## Finding a crystal with a given substitution energy among point defects in crystals that contain nitrogen

There are 8 point defects in crystals that contain nitrogen to choose from. The aim is a substitution energy of 6.866 eV, within 0.300 eV. Candidates are calculated one after the other with PET-OMat-S+D3(BJ) in UPET.

The following table lists the change in volume per atom of the candidates. Each value is taken from earlier calculations.

| candidate | crystal structure | defect | change in volume (%) |
|---|---|---|---|
| YScInN3 | P3m1 | Ga-doped, cell of 24 atoms | -1.900 |
| Y2Sc3GaN6 | P3m1 | Ba-doped, cell of 48 atoms | 2.031 |
| Ba3SrH6Se12N2 | P-6 | S-doped, cell of 24 atoms | -0.588 |
| CaLi3MnN3 | R-3 | Cu-doped, cell of 32 atoms | 0.019 |
| Zr4Ru2N | Fd-3m | W-doped, cell of 28 atoms | -0.943 |
| Al2GaN3 | Cm | Hg-doped, cell of 36 atoms | 3.161 |
| Al2GaIn3N6 | Cm | As-doped, cell of 48 atoms | 3.039 |
| SiGe3N4O2 | P1 | C-doped, cell of 30 atoms | 0.966 |

Among point defects in crystals that contain nitrogen, a larger change in volume per atom mostly goes with a higher substitution energy. Earlier results show this. We use it to choose the next candidate.

First, W-doped Zr4Ru2N is calculated. Its substitution energy is 0.640 eV. This result is too low. A crystal with a larger change in volume per atom is tried next. That is Hg-doped Al2GaN3, with a change in volume per atom of 3.161 %. It gives 6.692 eV. This value is close enough to 6.866 eV. The search is complete after two runs.